To locate the pressure that brings the volume per atom of Pb2SeS (R-3m) to 28.527 Å³ (tolerance 0.100 Å³), we carried out a series of PBE calculations with CP2K 2026.2. Calculations are available only at the following settings: 0, 1.5, 3 and 4.5 GPa.

An initial calculation at 3 GPa yields 27.009 Å³. It is known that pressure lowers the volume per atom. As the value so far was too low, the search moved to 1.5 GPa, where the result was 27.701 Å³.

The straight line through the last two points meets the target at roughly -0.3 GPa. We therefore ran 0 GPa, the nearest available setting, and obtained 28.495 Å³. This lies within the tolerance of the target value, and the search therefore stops here.